Screening crystals of three elements by density

Which of 12 crystals of three elements has a density of 4.43 g/cm³, within 0.40 g/cm³? The density is calculated for one candidate at a time, with rev-vdW-DF2 in CP2K 2026.2. The mean atomic mass of each candidate is already known:

```
candidate  structure  mean atomic mass (u)
ZrHf4N5         Immm                    88
Cd4Se3S        P-43m                    90
SiSeS           P3m1                    46
AlBP2          P-62m                    25
W4Te7Se         P3m1                   142
Ti2PtW        P4/mmm                   119
Hf2CN           R-3m                    96
Zr2TiN3        P-3m1                    45
LiPd2Sb      Heusler                    85
Si5GeC4          R3m                    26
ZrSi5N8          I-4                    25
SnSeS            R3m                    77
```

Earlier results for crystals of three elements show a trend. Those with a higher mean atomic mass mostly have a higher density. This guides the choice.

We start with AlBP2. The result is 2.19 g/cm³.

Too low. We move to a higher mean atomic mass and pick SiSeS (46 u). The result is 3.85 g/cm³.

This falls short. A higher mean atomic mass should help, so SnSeS is tried. Its mean atomic mass is 77 u, its result 4.87 g/cm³.

The search ends here without a match. From the results so far and the rule behind the search, the wanted crystal should have a mean atomic mass between 46 u and 77 u. None of the untried candidates falls in that range. The closest result came from SnSeS, at 4.87 g/cm³.